It was to be found at which share of Mo replaced by V the density of Mo (bcc) comes to 10.155 g/cm³, within 0.200 g/cm³. For this, calculations were run with MS-PBEl in VASP 6.6.1. Runs can only be carried out at the following settings: 0, 25, 50, 75 and 100 %.

A first run was made at 50 % and gave 8.508 g/cm³. Too low a value was obtained, and one run does not show which way to go. A second run at 0 % gave 10.205 g/cm³. This lies within the tolerance, and the search was stopped after two runs.